# Mg2InAu (Pmm2): biaxial strain in the (010) plane for a specified in-plane stress

At which biaxial strain in the (010) plane does Mg2InAu (Pmm2) have an in-plane stress of 0.817 GPa, within 0.200 GPa? This is determined with PET-OMat-S calculations in UPET. The available settings are limited to -2, -1, +1 and +2 %. No other values can be run.

A first calculation at +2 % yields 1.453 GPa. The value is too high. Since more stretching needs more tensile stress, the next run uses -1 %, which gives -0.808 GPa.

A straight-line estimate gives about +1.2 %. The nearest setting, +1 %, yields 0.788 GPa. That meets the target within the tolerance. The search stops here after three runs.